**Crystals with the half-Heusler structure that contain tin screened for a target maximum zone-centre phonon frequency without LO shift**

From a set of 9 crystals with the half-Heusler structure that contain tin, a crystal with a maximum zone-centre phonon frequency without LO shift of 141.01 cm⁻¹ (tolerance 2.00 cm⁻¹) is sought. The calculations are carried out with MACE-MPA-0 in MACE, for one candidate at a time.

For all candidates, the mean atomic mass is available in advance, as shown below.

| candidate | mean atomic mass (u) |
|---|---|
| TiFeSn | 74 |
| NiSnSb | 100 |
| LaPdSn | 121 |
| CePdSn | 122 |
| ZrPdSn | 105 |
| LiTbSn | 95 |
| YPdSn | 105 |
| LuAuSn | 164 |
| ScPdSn | 90 |

Among crystals with the half-Heusler structure that contain tin, earlier results indicate that a higher mean atomic mass mostly goes with a lower maximum zone-centre phonon frequency without LO shift. The choice of candidates follows this trend.

The search begins with TiFeSn, for which the calculated maximum zone-centre phonon frequency without LO shift is 183.41 cm⁻¹.

That is too high, so the next candidate has a higher mean atomic mass: ScPdSn, at 90 u. It gives 175.39 cm⁻¹.

The straight line defined by the last two results meets the target at a mean atomic mass of approximately 159 u. The next calculation is therefore for LuAuSn, whose mean atomic mass of 164 u is the closest available, and it gives 140.79 cm⁻¹.

This crystal therefore meets the target of 141.01 cm⁻¹ within the tolerance and is the one sought.